# Searching among crystals of three elements for a given effective hole mass

This section seeks, among 16 crystals of three elements, a crystal whose effective hole mass equals 3.12 mₑ to within 0.10 mₑ, with each candidate calculated in turn using LAK as implemented in VASP 6.6.1. The geometries were not relaxed anew here, but taken from an earlier relaxation with r2SCAN.

Previous calculations supply the minimum direct gap of all candidates considered here, which are listed in the following table.

| candidate | minimum direct gap (eV) |
|---|---|
| GaBP2 (R3m) | 1.8 |
| Al6AsP5 (Cm) | 2.5 |
| ZnGe2O5 (P-1) | 3.2 |
| Mg5Te4S (R3m) | 2.7 |
| ZrTiO4 (R-3m) | 2.3 |
| Al2SbAs (R3m) | 1.3 |
| Al2GaN3 (C222) | 4.3 |
| GaIn4P5 (Imm2) | 1.7 |
| Al4GaP5 (Imm2) | 2.4 |
| Zn4HgTe5 (I-4) | 1.4 |
| Zr2HfO6 (P-3m1) | 4.4 |
| TiSi4C5 (R3m) | 1.6 |
| ZrGe3O8 (Immm) | 2.6 |
| TiSiO4 (I-4m2) | 3.0 |
| La3AlO6 (Amm2) | 3.6 |
| GaAlAs2 (Cm) | 1.8 |

Previous results for crystals of three elements suggest a common trend: where the minimum direct gap is larger, the effective hole mass is mostly larger as well, and the search draws on this. For the first candidate, GaBP2, the result is 0.28 mₑ. Because the value is below the target, La3AlO6 is tried next, since its minimum direct gap of 3.6 eV is larger. It returns 5.26 mₑ. A linear estimate from the two latest results gives a minimum direct gap of about 2.8 eV for the target, and Mg5Te4S, which at 2.7 eV comes nearest among the remaining crystals, gives 0.56 mₑ. A straight line through the last two results puts the target at a minimum direct gap of about 3.2 eV. Among the remaining candidates, ZnGe2O5 comes nearest, with 3.2 eV, and it gives 2.70 mₑ. Across the four runs carried out, no crystal met the requirement. The guiding rule and the values already obtained indicate that the desired minimum direct gap should lie between 3.2 eV and 3.6 eV, and because none of the untried candidates falls inside these bounds, the search was brought to an end. The nearest value was found for ZnGe2O5, namely 2.70 mₑ.